Question: which of 9 crystals that contain indium has a Fermi velocity of 2.0 ×10⁵ m/s, within 0.2 ×10⁵ m/s? The Fermi velocity is calculated with PBEsol in GPAW 26.7.0, one candidate at a time. Structures: relaxed first with PBE, a separate method.

Known beforehand: the mean atomic mass of every candidate.

```
candidate          mean atomic mass (u)
In2CO (P3m1)                       64.4
LiInPCl (P-6m2)                    47.0
InAs (rock salt)                   94.9
In2TeN (R-3m)                      92.8
MnInNi2 (Heusler)                  71.8
LiInSe2 (P4/mmm)                   69.9
InAuSeS (R3m)                     105.7
CuInS2 (C2/m)                      60.6
TiInAs2 (P3m1)                     78.1
```

Earlier data on crystals that contain indium help here. Those with a higher mean atomic mass tend to have a higher Fermi velocity. So the mean atomic mass points to the next candidate.

The search begins with InAs, whose Fermi velocity is 8.1 ×10⁵ m/s.

Since the result is too high, the next candidate has a lower mean atomic mass. This is LiInPCl, with 47.0 u. Its result: 2.2 ×10⁵ m/s.

The result is within the tolerance. The search ends with this crystal.